Which of 11 crystals that contain cadmium has a band gap of 2.27 eV, to within 0.07 eV? We calculate the band gap with PBEsol in VASP, one candidate at a time. For every candidate the mean atomic mass is known beforehand, and we list it below.

| candidate | structure | mean atomic mass (u) |
|---|---|---|
| Cd2PbS3 | Cc | 88 |
| Li2CdSiO4 | Pmm2 | 27 |
| ZnCd2HgS4 | P1 | 77 |
| In2CdSnAsP3 | Cm | 79 |
| TlCd | P4/mmm | 158 |
| Mg4CdS5 | R3m | 37 |
| LiCdBi | half-Heusler | 109 |
| MgCd3 | P6_3/mmc | 90 |
| Zn4Cd3Ag | Im-3m | 88 |
| Cd4TeSe3 | Pm-3m | 102 |
| CaZn2Cd3S6 | P3m1 | 58 |

To choose the next candidate, we use a trend seen in earlier results for crystals that contain cadmium: where the mean atomic mass is higher, the band gap is mostly smaller.

The first candidate is LiCdBi, and its band gap comes out as 0.00 eV. The value lies below the target. Moving to a lower mean atomic mass, we calculate Mg4CdS5, whose mean atomic mass is 37 u, and get 2.23 eV. That is close enough to the target of 2.27 eV, so this crystal is our answer.